Which of 8 crystals that contain vanadium reaches a mean nearest-neighbour distance of 2.167 Å, within 0.030 Å? To answer this, I computed the mean nearest-neighbour distance of one candidate at a time with r2SCAN in the unnamed code. I list below the mean atomic mass of each candidate, which is known in advance.

```
candidate          mean atomic mass (u)
Ba2VSbO6 (Amm2)                      54
Li2NbVO6 (R3)                        25
VWGe4 (P4/mmm)                       88
V2Fe2BiAs (P-4m2)                    83
Ti6TaVC4 (Cm)                        47
ZrTiV2Co4Si4 (Pm)                    49
TiV2Si6 (C222)                       35
VAg3 (P4/mmm)                        94
```

Earlier results for crystals that contain vanadium show that those with a higher mean atomic mass mostly have a larger mean nearest-neighbour distance. I used this trend to guide the choice of candidates.

1. My first calculation was for VWGe4, giving 2.650 Å.
2. With the result too high, I selected Ba2VSbO6, which has a lower mean atomic mass of 54 u. It yielded 1.945 Å.
3. This is too low, so I turned to a crystal with a higher mean atomic mass: V2Fe2BiAs, whose mean atomic mass is 83 u. It gave 2.442 Å.

The search did not yield a crystal with the target value of 2.167 Å. From the trend in my results and the rule I followed, the mean atomic mass of such a crystal should lie between 54 u and 83 u, but no candidate that I have not yet computed falls there. The closest was Ba2VSbO6, with 1.945 Å.